Among crystals of space group P2_1 that contain germanium: finding a crystal with a given maximum zone-centre phonon frequency without LO shift

The question was which of 13 crystals of space group P2_1 that contain germanium had a maximum zone-centre phonon frequency without LO shift of 370.20 cm⁻¹, within 7.00 cm⁻¹. We calculated the maximum zone-centre phonon frequency without LO shift one candidate at a time, with MACE-MPA-0 in MACE. The table below lists the known mean atomic mass of each candidate.

| candidate | mean atomic mass (u) |
|---|---|
| NiRuGe2 | 76.26 |
| Ru2SiGe | 75.71 |
| MnMoGe2 | 74.04 |
| Ni4Si3Ge | 48.96 |
| CoPdSiGe | 66.52 |
| CoIrGe2 | 99.10 |
| SiGeS4 | 38.16 |
| Fe2SiGe | 53.10 |
| CrMoSiGe | 62.17 |
| PdRuGe2 | 88.19 |
| Ni2SiGe | 54.53 |
| MnCoSiGe | 53.65 |
| CoPdGe2 | 77.65 |

Earlier results for crystals of space group P2_1 that contain germanium showed a pattern. Those with a higher mean atomic mass mostly had a lower maximum zone-centre phonon frequency without LO shift. This guided the choice.

A first calculation on NiRuGe2 gave a maximum zone-centre phonon frequency without LO shift of 249.82 cm⁻¹. The result was below the target. We chose Ni4Si3Ge, whose mean atomic mass was lower at 48.96 u. It gave 365.63 cm⁻¹. That was within the tolerance, so this crystal was the one sought. No more crystals were tried.